To find which of 13 crystals that contain titanium has a density of states near the Fermi level of 0.135 states/eV per atom within 0.030 states/eV per atom, candidates are calculated singly with LDA in Quantum ESPRESSO.

The table lists the mean nearest-neighbour distance of each candidate from earlier calculations.

| candidate | structure | mean nearest-neighbour distance (Å) |
|---|---|---|
| TiRh | P4/mmm | 2.65 |
| Ti4Al2CN | P-3m1 | 2.25 |
| TiGaNi2 | Heusler | 2.49 |
| Ti2AlRu | P4/mmm | 2.64 |
| HfTi2C3 | I4/mmm | 2.12 |
| TiSi | Pnma | 2.45 |
| TiMo7 | C2/m | 2.67 |
| TiFe | CsCl type | 2.50 |
| Hf2Ti7 | Amm2 | 2.64 |
| TiNbN2 | P4/mmm | 2.13 |
| TiSe2 | CdI2 type | 2.51 |
| TiSi2 | fluorite | 2.52 |
| Ti2S | CdI2 type | 2.35 |

Earlier results for crystals that contain titanium show that those with a larger mean nearest-neighbour distance mostly have a higher density of states near the Fermi level. This trend guided the choice of candidates. The first candidate is TiGaNi2, with a density of states near the Fermi level of 0.813 states/eV per atom. This is too high, so a crystal with a smaller mean nearest-neighbour distance is next: HfTi2C3, at 2.12 Å. It gives 0.139 states/eV per atom. This crystal meets the target of 0.135 states/eV per atom, so the search stops here.